For BaPbSO (R3m), we search for the strain along [0001] under uniaxial stress that gives a volume per atom of 26.31 Å³ within 0.03 Å³. The runs use RPBE in SIESTA. Calculations are available only at -2, -1, 0, +1 and +2 %.

A first run at -1 % yields 25.89 Å³. Because stretching a crystal usually gives it more volume, a result that is too low points to +1 %. That setting gives 26.17 Å³.

The last two runs suggest, by a straight line, about +2.0 %. The closest setting we can use is +2 %. It yields 26.32 Å³. It matches the target of 26.31 Å³ within the tolerance. No further runs are needed.